The task is to find the share of As replaced by P at which ZnSnAs2 (I-42d) has a band gap of 0.8 eV. A deviation of 0.1 eV is allowed. Each run is a calculation with PBEsol, done in the unnamed plane-wave code. Calculations are available only at 0, 50, 75 and 100 %.

At 75 %, the first calculation gives 0.5 eV. Too low. With one point we cannot tell which way to move. So we try 50 %. The result is 0.3 eV. We moved away from the target. We turn around and try 100 %. The result is 0.8 eV. The target of 0.8 eV is reached within the tolerance. The search ends after three runs.